## Finding the strain along [100] under uniaxial stress that gives GaRu2Bi (P2_1) a target mean nearest-neighbour distance

Target: a mean nearest-neighbour distance of 2.5656 Å for GaRu2Bi (P2_1), within 0.0006 Å. The strain along [100] under uniaxial stress is varied in PBEsol runs with VASP. The only available settings are -1.5, -0.75, 0, +0.75 and +1.5 %.

The first run, at 0 %, gives 2.5720 Å.

The current result is too high. This points to -0.75 %, because stretching a crystal usually moves its atoms apart, and the run at -0.75 % gives 2.5688 Å.

Drawing a straight line through the last two results puts the target near -1.50 %. The closest available setting is -1.5 %, which gives 2.5655 Å.

With 2.5655 Å at -1.5 %, the target is reached after three runs.